**Matching a wanted defect formation energy within point defects in crystals that contain niobium**

One candidate at a time, PBE calculations in VASP give the defect formation energy of 11 point defects in crystals that contain niobium, until one reaches 6.05 eV within 0.20 eV.

For each candidate, the maximum shift of a host atom is already known from previous calculations:

```
candidate,crystal structure,defect,max. shift of a host atom (Å)
Ta2NbC3,Immm,"Ta vacancy, cell of 29 atoms",0.1
Ta2NbN3,Pmc2_1,"H interstitial, cell of 25 atoms",0.0
NbVO5,Cc,"V vacancy, cell of 27 atoms",1.3
Ta5NbN6,Cm,"N interstitial, cell of 25 atoms",0.1
NbCrN,P4/nmm,"H interstitial, cell of 25 atoms",0.1
K2TaNbO6,P4/mmm,"K vacancy, cell of 29 atoms",0.1
ZrNbCN,P4/mmm,"Nb vacancy, cell of 31 atoms",0.1
Ti3NbSi4,Pmmm,"Si vacancy (site 1 of 2), cell of 31 atoms",0.1
TiNb2MoN4,P-6m2,"N vacancy (next to 3 Mo and 3 Nb), cell of 31 atoms",0.1
TaNbO5,Pmm2,"Nb-on-Ta antisite, cell of 28 atoms",0.0
Ta2NbVO8,Cmm2,"O vacancy (site 2 of 4), cell of 23 atoms",0.2
```

For point defects in crystals that contain niobium, previous calculations show a trend: the maximum shift of a host atom and the defect formation energy mostly rise together. A larger maximum shift of a host atom therefore suggests a higher defect formation energy. The calculation for the N vacancy in TiNb2MoN4, the first candidate, gives 2.53 eV. The result is below the target. We turn to the O vacancy in Ta2NbVO8, whose maximum shift of a host atom is larger at 0.2 Å, and obtain 6.11 eV. The search stops here, since this crystal meets the requirement. It took two runs.